The task is to find the pressure at which Sn (I4_1/amd) has a product of resistivity and mean free path of 8.059 ×10⁻¹⁶ Ω m². A deviation of 0.010 ×10⁻¹⁶ Ω m² is allowed. Each run uses PBEsol in Quantum ESPRESSO. The calculations can be done only at 0, 1, 2 and 3 GPa.

We begin with 0 GPa. This gives 8.194 ×10⁻¹⁶ Ω m².

The first run was made at an extreme setting. Its result was too high. That leaves only the settings on one side. The next choice is 2 GPa, which gives 8.053 ×10⁻¹⁶ Ω m².

The tolerance is met. The search took two runs in total.

The runs can be interpolated. Exactly 8.059 ×10⁻¹⁶ Ω m² then corresponds to about 1.91 GPa.